This part of the data set asks which of 14 crystals of space group Cm has an effective electron mass of 0.48 mₑ, within 0.01 mₑ. The effective electron mass is calculated for one candidate at a time with r2SCAN in VASP 6.6.1. The following table collects the band gap of the candidates, as found in earlier calculations.

| candidate | band gap (eV) |
|---|---|
| In2Se2S | 0.65 |
| ZnCd5S6 | 1.64 |
| Zn4Cd2Te3S3 | 1.00 |
| MgZnSi2O6 | 2.45 |
| HfGa2MoO8 | 1.90 |
| Mg3Zn2HgSe2S4 | 1.79 |
| In2Cd3SnO8 | 0.57 |
| MnCdSe2 | 1.46 |
| Na4TiZn2SnSe6S2 | 1.05 |
| Cd3TeSeS | 0.98 |
| AlGa2As3 | 1.24 |
| Zn4Te2SeS | 1.38 |
| HfSnS3O | 0.69 |
| Al3GaS6 | 2.12 |

The choice of candidates is guided by earlier results for crystals of space group Cm. In these, a larger band gap has mostly come with a larger effective electron mass.

The search starts with MnCdSe2, whose effective electron mass turns out to be 0.17 mₑ.

Too low, so the next choice is Mg3Zn2HgSe2S4, whose band gap is larger (1.79 eV). The result is 0.21 mₑ.

The last result is too low, so a crystal with a larger band gap is next: Al3GaS6, whose band gap is 2.12 eV. It gives 0.48 mₑ.

This crystal fits the search, and no further candidates are needed.